# Finding the shear strain between [100] and [001] at which TaAlRu2 (P4/mmm) reaches a chosen Fermi velocity

Here the aim is to adjust the shear strain between [100] and [001] until the Fermi velocity of TaAlRu2 (P4/mmm) comes within 0.009 ×10⁵ m/s of 4.444 ×10⁵ m/s. Each run is a calculation with PBE in VASP. In the present case, a calculation can be run at 0, +1.8, +3.6 and +5.4 % only.

The first run, at 0 %, gives 4.531 ×10⁵ m/s. Since the first run sat at the edge of the available settings and its value was too high, the remaining settings all lie on one side. Of these, +1.8 % is tried next and gives 4.506 ×10⁵ m/s. A straight line through the last two results reaches the target at about +6.3 %. The nearest available setting is +5.4 %, which gives 4.347 ×10⁵ m/s. If we draw a straight line through the last two runs, it meets the target at roughly +3.2 %. We therefore take the nearest available setting, +3.6 %, and obtain 4.438 ×10⁵ m/s. This is within the tolerance of the target, so the search ends here after four runs.

All of the calculations described above are gathered below, listed in the order in which they were made.

| strain (%) | mean Fermi velocity (×10⁵ m/s) |
|---|---|
| 0 | 4.531 |
| 1.8 | 4.506 |
| 5.4 | 4.347 |
| 3.6 | 4.438 |